# Tuning the density of ZrO2 (P4_2/nmc) by adjusting the biaxial strain in the (001) plane

Which biaxial strain in the (001) plane gives ZrO2 (P4_2/nmc) a density of 5.584 g/cm³, within 0.020 g/cm³? To find out, we ran SevenNet-l3i5 calculations in SevenNet 0.13.0 at several settings. We were able to run the calculations at 0, +1.2, +2.4 and +3.6 %, and at no other settings.

A first calculation at 0 % gives a value of 5.807 g/cm³. Because stretching a crystal usually lowers its density, a result that is too high tells us which side of the range to try next. We therefore choose +1.2 % and obtain 5.697 g/cm³. Drawing a straight line through the two most recent points gives roughly +2.4 % for the target. The closest setting we can use is +2.4 %, and it yields 5.583 g/cm³. This is within the tolerance of the target, so the search ends here.

For reference, every run from the preceding steps is collected here in chronological order.

```
strain (%)	density (g/cm³)
0	5.807
1.2	5.697
2.4	5.583
```